On the strain along [001] under uniaxial stress required for a prescribed mean nearest-neighbour distance of Ti3MoN2 (Imm2)

Calculations with PBEsol in VASP are used to find the strain along [001] under uniaxial stress at which the mean nearest-neighbour distance of Ti3MoN2 (Imm2) is 1.9975 Å, within 0.0020 Å. Runs can be performed at -1.5, 0, +1.5 and +3 % and at no other settings.

The initial run is made at 0 % and yields 2.0113 Å.
The current value is too high. It is known that stretching a crystal usually moves its atoms apart. The search therefore moves to −1.5 %, which yields 1.9984 Å.
Since this is within the tolerance, the search terminates here, having required two runs.